Using MACE-MPA-0 in MACE, we calculate the shear modulus of 12 crystals that contain strontium one by one until one reaches 27.1 GPa, within 3.0 GPa.

Values of the formation energy for all candidates, known from earlier calculations, are given here.

| candidate | structure | formation energy (eV/atom) |
|---|---|---|
| KSrNbPO6 | F-43m | -2.34 |
| Sr4BiSb | Cmcm | -0.79 |
| Sr2HfTiO6 | P4/mmm | -3.39 |
| SrAl2SnO6 | P4/mmm | -2.43 |
| SrAsNO2 | P4/mmm | -1.18 |
| SrMgCuAs2 | P3m1 | -0.66 |
| SrZrO3 | P4/mbm | -3.39 |
| BaSrSb2O6 | Cm | -2.17 |
| SrLaGa8 | C2/m | -0.47 |
| SrLi8MgB4O12 | P2/m | -2.52 |
| BaSrTiRuO6 | P4/nmm | -2.57 |
| SrCd2As2 | P-3m1 | -0.64 |

Earlier data on crystals that contain strontium show a tendency that helps here. Those with a higher formation energy mostly have a lower shear modulus, and the next candidate is chosen accordingly. The first candidate is KSrNbPO6, with a shear modulus of 90.8 GPa. Since the result lies above the target, we turn to a crystal with a higher formation energy. This is SrLaGa8, at -0.47 eV/atom, and it gives 22.2 GPa. A linear estimate from the last two results places the target near a formation energy of -0.60 eV/atom. The closest remaining candidate is SrCd2As2, at -0.64 eV/atom. It gives 25.4 GPa. That is within the tolerance of the target, and this crystal is the one we wanted.